There are 10 candidates, all of them crystals of space group R-3m that contain tellurium. We want one with a formation energy of −0.3981 eV/atom, accurate to 0.0200 eV/atom. The calculations use PBEsol, run in CP2K.

The table lists the volume per atom of each candidate. These values come from earlier calculations.

| candidate | volume per atom (Å³) |
|---|---|
| CuBiTe2 | 26.685 |
| LaCuTe2 | 28.418 |
| Ge5Te3Se2 | 24.776 |
| GeBi2Te2Se2 | 28.378 |
| CuSbTe2 | 25.555 |
| Sc2GeTe2Se2 | 28.225 |
| Sn5Te3Se2 | 30.386 |
| Pb5Te3Se2 | 32.669 |
| CuAsTe2 | 23.021 |
| ZnPb3Te4 | 31.656 |

For crystals of space group R-3m that contain tellurium, earlier results link the volume per atom to the formation energy. A larger volume per atom mostly comes with a lower formation energy. The search follows this trend.

A first calculation for CuSbTe2 yields a formation energy of −0.0062 eV/atom. This is too high. So we choose a crystal with a larger volume per atom: Sn5Te3Se2, with 30.386 Å³. It gives −0.3705 eV/atom. The linear estimate gives a volume per atom of 30.752 Å³. The best match left is ZnPb3Te4, at 31.656 Å³. The calculation gives −0.3990 eV/atom. The value matches the target within the tolerance. This crystal is the one sought, found after three runs.